Calculations with PBEsol in CP2K were run on one candidate at a time to find which of 12 crystals of the WC type had a lattice parameter c of 5.0079 Å, within 0.0800 Å. The candidates and their known mean atomic mass were as follows.

| candidate | mean atomic mass (u) |
|---|---|
| HfGa | 124.11 |
| ZrHf | 134.86 |
| NbP | 61.94 |
| TaAl | 103.97 |
| AuPt | 196.03 |
| NbAl | 59.94 |
| VAl | 38.96 |
| VN | 32.47 |
| RhRu | 101.99 |
| WN | 98.92 |
| NiCu | 61.12 |
| TiTe | 87.73 |

Candidates were picked using a trend seen in earlier results for crystals of the WC type, where those with a higher mean atomic mass mostly showed a larger lattice parameter c.

The first candidate was NbP, with a lattice parameter c of 3.3350 Å. The result was below the target, so the next candidate had a higher mean atomic mass. This was ZrHf (134.86 u), which gave 5.0574 Å. The tolerance was met with this crystal, and the search ended.